The question is at which strain along [11-20] under uniaxial stress the mean nearest-neighbour distance of SnSeS (P3m1) reaches 2.646 Å, within 0.002 Å. This can be answered with calculations using PBE+D3 in VASP. Runs can be set up at 0, +1.2, +2.4 and +3.6 %, but not at any setting other than these.

The first calculation is at 0 % and yields 2.651 Å.
At an end of the range, the first value was too high. There is nothing further out to try, so the search steps inward to +1.2 %, where the value is 2.643 Å.
The search ends without a match. Settings 0 % and +1.2 % are neighbours, and their results bracket 2.646 Å, yet both fall outside the tolerance. Of the two, +1.2 % comes closest at 2.643 Å. Interpolating linearly between them puts the target at roughly +0.7 %.